The question is which biaxial strain in the (0001) plane brings the minimum direct gap of GaBP2 (R3m) to 0.98 eV, within 0.01 eV. Each run uses PBE+D3(BJ) in Quantum ESPRESSO 7.5. The search is limited to runs at 0, +1, +2 and +3 %.

Starting at 0 % gives 1.22 eV.

The first run used the extreme setting and gave a value that is too high, so only settings on one side remain. The next is +2 %, which gives 1.06 eV.

The last two runs, joined by a straight line, point to about +3.0 %. +3 % is the closest available and gives 0.98 eV.

The result lies within tolerance, and the search is complete after three runs.